The question is which biaxial strain in the (001) plane brings the volume per atom of TiIrSi2 (P2_1/m) to 14.051 Å³, within 0.020 Å³. Each run uses r2SCAN in VASP. The search is limited to runs at -1, 0, +1 and +2 %.

The first run, at +1 %, gives 14.278 Å³. Because stretching a crystal usually gives it more volume, a value that is too high points to −1 %. That setting gives 14.050 Å³. That meets the target of 14.051 Å³ within tolerance. The search stops here, after two runs. By interpolation, about −0.99 % would give exactly 14.051 Å³.